# Search for a specific mean nearest-neighbour distance among crystals of space group P3m1

To find a mean nearest-neighbour distance of 2.228 Å, within 0.030 Å, among 15 crystals of space group P3m1, I ran PBE+D3(BJ) calculations in VASP for one candidate after another.

The mean atomic mass of each candidate is already known and is listed below.

```
candidate,mean atomic mass (u)
In2Te3,122.5
TiW3Se7S,98.7
NbBiC2,81.5
Mg4I7Br,88.8
VAsF,48.3
In2As3P4N3,51.7
TiPt2Te5Se,128.3
Al3Ga5S8,42.9
Bi8TeSe3,169.7
SnTeSe,108.4
W4Te3S5,106.5
BaHg2SnO5,81.9
In4Te2SeS,103.2
ZrHfTe2SeS,106.0
YBiTe2,138.3
```

Among crystals of space group P3m1, a higher mean atomic mass has generally gone together with a larger mean nearest-neighbour distance in earlier results. The selection here is guided accordingly.

The calculation for TiW3Se7S, the first candidate, gives 2.517 Å. That is too high, so the next candidate should have a lower mean atomic mass: In2As3P4N3, at 51.7 u. It gave 2.215 Å. That matches the target of 2.228 Å, so this crystal is the one looked for.